The question here is what biaxial strain in the (0001) plane brings the volume per atom of SiO2 (P6_422) to 14.18 Å³, within 0.02 Å³. Runs with PBEsol in GPAW 26.7.0 are used to find it. The settings covered by the runs are -1.6, -0.8, 0, +0.8 and +1.6 %. No other settings can be checked with this data.

Starting at -0.8 %, the calculation gives 13.93 Å³.

At this point the value is too low. The search continues on the side given by the fact that stretching a crystal usually gives it more volume, which leads to 0 % and a result of 14.02 Å³.

A straight line through the last two runs reaches the target at about +1.42 %. The nearest available setting is +1.6 %, which gives 14.19 Å³.

That lies close enough to the target of 14.18 Å³, so no further runs are needed.